Candidates are calculated one after another until one has an effective hole mass of 0.881 mₑ, within 0.060 mₑ. The pool holds 13 crystals that contain nitrogen. The method is AM05 in VASP. The structures used here come from an earlier relaxation with PBE.

The table below lists one value per candidate. That value is the minimum direct gap, taken from earlier calculations.

```
candidate,structure,minimum direct gap (eV)
Ti3N2O3,Cmc2_1,1.8
Sc2Si3N4O3,P-42_1m,2.9
Ti5SiN8,I-4,1.2
Si2GeN4,Pm,3.5
YAl4N5,Immm,1.8
Si2GeN4,R3m,2.5
Ge2N2O,Cmc2_1,2.7
Y3In2N5,R-3m,1.7
YScInN3,I4mm,0.6
La2Si3N4O3,P-42_1m,3.2
YSc6InN8,C2/m,0.3
Hf2SiN4,Cc,2.4
YGa4N5,Immm,0.5
```

Among crystals that contain nitrogen, a larger minimum direct gap mostly goes with a larger effective hole mass. This rule comes from earlier results. It is used to pick the next candidate. The first candidate is Si2GeN4 (Pm). Its effective hole mass comes out as 1.188 mₑ. The target is lower. Hence La2Si3N4O3 is tried, whose minimum direct gap is smaller at 3.2 eV. Its value is 1.473 mₑ. The calculation for La2Si3N4O3 did not bring the target closer. Clearly the minimum direct gap does not decide alone. The search continues. To bring the value down to the target, we chose a crystal with a smaller minimum direct gap, namely Si2GeN4 (R3m) at 2.5 eV. The result is 0.862 mₑ. With this result the search is complete after three runs. This crystal is the answer.